### Search for a specific minimum direct gap among crystals of space group I2_12_12_1

The question is which of 8 crystals of space group I2_12_12_1 has a minimum direct gap of 2.47 eV, within 0.07 eV. The minimum direct gap was calculated for one candidate at a time, with PBEsol in Quantum ESPRESSO.

The table below gives the mean nearest-neighbour distance of the candidates, taken from earlier calculations.

| candidate | mean nearest-neighbour distance (Å) |
|---|---|
| LaZrNO2 | 2.1764 |
| LaTiNO2 | 2.0670 |
| SiGe | 2.3792 |
| LaHfNO2 | 2.1667 |
| GaCuPCl | 2.2890 |
| TiSeS | 2.3022 |
| MgSiSbAs | 2.4943 |
| GaAgSeS | 2.3782 |

The choice of the next candidate is guided by earlier results for crystals of space group I2_12_12_1, in which a larger mean nearest-neighbour distance mostly coincided with a smaller minimum direct gap. Starting with TiSeS, the result is 1.43 eV. The value is too low. Moving to a smaller mean nearest-neighbour distance, the next candidate was LaHfNO2, with 2.1667 Å, and it gave 2.72 eV. A linear estimate from the last two points places the target near a mean nearest-neighbour distance of 2.1930 Å. The closest remaining candidate is LaZrNO2, at 2.1764 Å, which yielded 2.43 eV. With this result, the crystal sought has been found, after three runs.